Which biaxial strain in the (001) plane gives V3B4 (Immm) the wanted density

At which biaxial strain in the (001) plane does the density of V3B4 (Immm) come to 5.57 g/cm³, within 0.01 g/cm³? This was answered with LDA calculations in CP2K. Runs were possible only at -1.6, -0.8, 0, +0.8 and +1.6 %.

The first run, at -0.8 %, gave 5.79 g/cm³. The last value came out too high. As stretching a crystal usually lowers its density, the appropriate side was clear, and +0.8 % produced 5.64 g/cm³. The last two results, joined by a straight line, pointed to about +1.55 %. The nearest setting was +1.6 %, which gave 5.57 g/cm³. As this lay within the tolerance, the search stopped here, having used three runs.